### Step by step: matching a target band gap among crystals that contain oxygen

Here we search among 11 crystals that contain oxygen for a band gap of 3.3 eV. A result within 0.2 eV counts as a match. We calculate the candidates one after another with PBEsol in the unnamed code.

For each candidate, the formation energy is already known from earlier calculations. The table that follows lists them.

\begin{tabular}{lr}
\hline
candidate & formation energy (eV/atom) \\
\hline
Ba4Zr3HfO12 (P4/mmm) & -3.392 \\
Sc2TaNbO8 (I-4) & -3.169 \\
WSO6 (P4/mmm) & -1.008 \\
Ta2AlRuPb4O12 (I4/mmm) & -1.964 \\
ZrO2 (I4\_1/amd) & -3.472 \\
Sr2MnAlO5F (Pmmm) & -2.793 \\
La2MgGeO6 (R-3) & -2.934 \\
TiFePb2O6 (P4/mmm) & -1.777 \\
LaAlO3 (Imma) & -3.402 \\
ScAl2RuO6 (R3) & -2.523 \\
ScAuO2 (R-3m) & -2.262 \\
\hline
\end{tabular}

When we choose among the candidates, a pattern from earlier results helps. In crystals that contain oxygen, those with a higher formation energy mostly have a smaller band gap.

We start with LaAlO3, whose band gap comes out as 3.7 eV. Since the value exceeds the target, the next candidate should have a higher formation energy. The calculation for Ba4Zr3HfO12, whose formation energy is -3.392 eV/atom, gives 3.2 eV. We can stop here: this crystal meets the target of 3.3 eV.